For HfTeS (single layer), we need the biaxial strain in its plane at which its mean nearest-neighbour distance comes to 2.6626 Å within 0.0010 Å. We find it with PET-MAD-S 1.6 runs in UPET. Any run has to use one of -1.2, 0, +1.2 and +2.4 %.

The first run, at -1.2 %, gives 2.6535 Å.

Next comes +1.2 %, chosen because stretching a crystal usually moves its atoms apart and the value so far is too low. This run gives 2.6719 Å.

The linear estimate from the last two runs is about 0.0 %. At 0 %, the nearest setting available, the result is 2.6626 Å.

The target of 2.6626 Å is thus met within the tolerance after three runs.